# Step by step: screening crystals that contain selenium for their maximum zone-centre phonon frequency without LO shift

Our question: among 13 crystals that contain selenium, which one has a maximum zone-centre phonon frequency without LO shift of 587.3 cm⁻¹, to within 9.0 cm⁻¹? Each candidate is calculated separately with SevenNet-0 in SevenNet. The following table collects the volume per atom of each candidate from earlier calculations.

| candidate | structure | volume per atom (Å³) |
|---|---|---|
| Zr2HfTiSe8 | P-4m2 | 23.23 |
| Zn2TeSe | P3m1 | 26.60 |
| Hg4Te2SeS | Pm | 32.96 |
| Hg2Pb2Te2SeS | Pmm2 | 37.45 |
| Al3CuAs2Se2 | P-4m2 | 22.85 |
| In2TeSe | P4/mmm | 28.79 |
| NaLiNb2Se6 | R32 | 24.71 |
| Mg4Zn4Se3S5 | R3m | 22.97 |
| Ba3SeO2 | I4/mmm | 28.27 |
| Zn2Cd2TeSe3 | P3m1 | 28.24 |
| YAgSeO | R3m | 18.55 |
| LaInAg2Se2O2 | P4mm | 19.50 |
| CaOsSeO2 | P4/mmm | 16.14 |

For crystals that contain selenium, earlier results suggest that a larger volume per atom usually goes with a lower maximum zone-centre phonon frequency without LO shift. This helps us decide which candidate to try. To begin, we take YAgSeO, which gives 289.6 cm⁻¹. Too low. The next candidate should have a smaller volume per atom, so we take CaOsSeO2, at 16.14 Å³, and get 587.3 cm⁻¹. This lies within the tolerance, so the search ends with this crystal.